This section searches 14 crystals that contain tungsten for a minimum direct gap of 0.39 eV within 0.03 eV, calculating one candidate at a time with PBE+D3(BJ) in VASP.

For each candidate, the table below gives the volume per atom obtained in previous calculations.

```
candidate,structure,volume per atom (Å³)
WMo3Se8,P-6m2,19.770
W2SeS3,R3m,17.938
W2Te3Se,P-3m1,23.104
W2Se3S,P2/m,19.261
WSe3,P4/ncc,27.897
W2Te3Se,P3m1,23.081
W4TeS7,Cm,18.457
WTeS,P-3m1,20.661
WS3,P-42_1m,30.052
WMoO4,Cm,11.472
WMoSe4,P-3m1,19.802
W3MoTeS7,Cm,18.366
W2SeS3,Pmm2,18.043
WTeSe,P6_3mc,21.923
```

Among crystals that contain tungsten, a larger volume per atom has mostly gone with a smaller minimum direct gap in earlier results, and the choice is made accordingly.

For WMoO4, the first candidate, the calculation gives 1.37 eV. Being above the target, the result points to a crystal with a larger volume per atom. For W2Te3Se (P-3m1), with 23.104 Å³, the calculation gives 0.66 eV. The last two results, connected by a straight line, point to a volume per atom of about 27.527 Å³. The next candidate is therefore WSe3, whose volume per atom of 27.897 Å³ is closest. Its result is 0.40 eV. This crystal is therefore the one sought, and the search ends.